The aim is to find the strain along [0001] under uniaxial stress at which GaN (wurtzite) has a volume per atom of 11.478 Å³, to within 0.009 Å³. Runs are made with CHGNet 0.3.0+D3(BJ) in the chgnet package. The calculations are limited to -3.6, -2.4, -1.2 and 0 %, and no other settings are possible.

Starting at −3.6 %, the value comes out as 11.300 Å³. The value so far is too low. Since stretching a crystal usually gives it more volume, the next setting should lie on the side that corrects this, so the next run uses −1.2 %. It gives 11.415 Å³. The linear estimate from the last two runs is about +0.1 %. The nearest setting that can be used is 0 %. It gives 11.472 Å³. Since this lies within the tolerance, the setting is accepted and the search ends.